### Setting the strain along [001] under uniaxial stress for a target volume per atom in B4AsP3 (I-42m)

Calculations with PET-OMat-S in UPET are used to find the strain along [001] under uniaxial stress at which the volume per atom of B4AsP3 (I-42m) comes to 12.267 Å³, within 0.010 Å³. The available runs cover -3, -2, -1 and 0 % and nothing in between.

Starting from −1 %, the calculation gives 12.195 Å³. It is known that stretching a crystal usually gives it more volume. With the current value too low, the search moves to 0 % and obtains 12.268 Å³. With the target reached within the tolerance, no further runs are needed. In total the search took two runs.